This search goes through 14 crystals of space group Pmmm until one reaches a mean nearest-neighbour distance of 2.4283 Å within 0.0400 Å. Calculations use PBEsol in VASP 6.6.1, one candidate at a time.

The table below lists the known mean atomic mass for every candidate.

```
candidate      mean atomic mass (u)
Ti2NbVSi4                     43.99
Co3W                          90.16
InNiAu2                      141.86
CaFePb2O4                     71.79
Fe2PdPt                      103.30
ZrNb3Si4                      60.29
GeSnTe2                      111.63
Ti2TaVO8                      37.97
HfTi2GeO8                     39.57
MnCoNi2Pd2Pt2                104.28
Mn2FeNi12Pt                   66.57
W2MoTeO12                     48.95
CaMgSnPBr3                    64.83
Zr5CrN6                       49.35
```

For crystals of space group Pmmm, earlier results link a higher mean atomic mass to a larger mean nearest-neighbour distance in most cases. This trend guides which candidate is tried next. The first candidate is HfTi2GeO8, with a mean nearest-neighbour distance of 1.9479 Å. That is too low, so a crystal with a higher mean atomic mass comes next: Co3W, with a mean atomic mass of 90.16 u. It gives 2.4428 Å. This crystal meets the target of 2.4283 Å within tolerance, so the search stops.